**The lattice parameter c of Ga7InSe7S (P3m1) as a function of pressure**

Using PET-OMat-S+D3(BJ) in UPET, I searched for the pressure that brings the lattice parameter c of Ga7InSe7S (P3m1) to 29.98 Å, within 0.10 Å. The available settings are 0, 1.5, 3, 4.5 and 6 GPa. No runs are possible between or beyond these values.

At 4.5 GPa, the first run gave 30.21 Å.

The current value is too high. Pressure usually shortens the lattice parameters, so I chose 6 GPa as the next setting. It gave 29.93 Å.

Since this lies within the tolerance, no further runs were needed. The search took two runs in total.